We search for the pressure that brings the bulk modulus of BaSnO3 (cubic perovskite) to 175 GPa ± 5 GPa, using PBEsol in Quantum ESPRESSO 7.5. Runs are restricted to 0, 5, 10 and 20 GPa, with no intermediate settings possible.

Starting from 0 GPa gives 152 GPa.

Too low a value from the first run, made at the outermost setting, leaves one side to search. Running 5 GPa next yields 176 GPa. The tolerance is met, and the search concludes.